At what biaxial strain in the (0001) plane does the maximum zone-centre phonon frequency without LO shift of WMoSe4 (P-6m2) come to 298.9 cm⁻¹ (within 1.0 cm⁻¹)? To find out, we ran GFN1-xTB calculations in tblite. Runs can only be done at the following settings: 0, +1.5, +3 and +4.5 %.

Our first run is at 0 %, with a result of 304.8 cm⁻¹.
The first run already used the setting at one end of the range, and the result came out too high. That leaves only the settings on one side, so the next run uses +3 %, which gives 291.2 cm⁻¹.
A linear estimate from the last two runs gives about +1.3 %. The nearest setting we can use is +1.5 %, and it gives 298.2 cm⁻¹.
The target of 298.9 cm⁻¹ is met within the tolerance, and the search ends here.